# Searching among crystals that contain tin for a crystal with a chosen band gap

Calculations at the TASK level in VASP 6.6.1 are used here to find, one by one, which of 10 crystals that contain tin has a band gap of 2.015 eV, within 0.100 eV. Before these calculations, all structures were relaxed with r2SCAN+D3(BJ).

For all candidates the mean atomic mass is known in advance, as the table shows.

| candidate | structure | mean atomic mass (u) |
|---|---|---|
| SnTeSe | P3m1 | 108.4 |
| SnSeS | P3m1 | 76.6 |
| SnO2 | CdI2 type | 50.2 |
| SnS2 | P6_3mc | 60.9 |
| Nb2Sn3S10 | C2/m | 57.5 |
| SnO | Pmn2_1 | 67.4 |
| SnSeO | P3m1 | 71.2 |
| WSnS4 | Cm | 71.8 |
| HfSnS4 | P-3m1 | 70.9 |
| SnS2 | P6_3/mmc | 60.9 |

For crystals that contain tin, earlier results indicate that band gap mostly falls where mean atomic mass is higher. The search uses this to pick candidates.

For the first candidate, SnSeS, the band gap comes out at 1.279 eV.

Since the result is too low, SnO is chosen next for its lower mean atomic mass of 67.4 u, and it gives 2.406 eV.

From the last two results, a straight line points to a mean atomic mass of about 70.6 u. Closest to that is HfSnS4, with 70.9 u, which gives 1.954 eV.

Here the result is within the tolerance around the target 2.015 eV, so this is the crystal sought.